Finding the strain along [0001] under uniaxial stress that gives ZnS (wurtzite) a target volume per atom

This section finds the strain along [0001] under uniaxial stress that gives ZnS (wurtzite) a volume per atom of 19.844 Å³. The tolerance is 0.008 Å³. Stillinger-Weber calculations in LAMMPS 22 Jul 2025 are used. Runs are possible only at 0, +0.8, +1.6 and +2.4 %.

We start at +0.8 %. The result is 19.795 Å³. The current result is too low. It is known that stretching a crystal usually gives it more volume. This points to +2.4 %, which gives 19.909 Å³.

Drawing a straight line through the last two results gives about +1.49 %. At +1.6 %, the nearest setting, the result is 19.849 Å³. This is within the tolerance, so the search ends.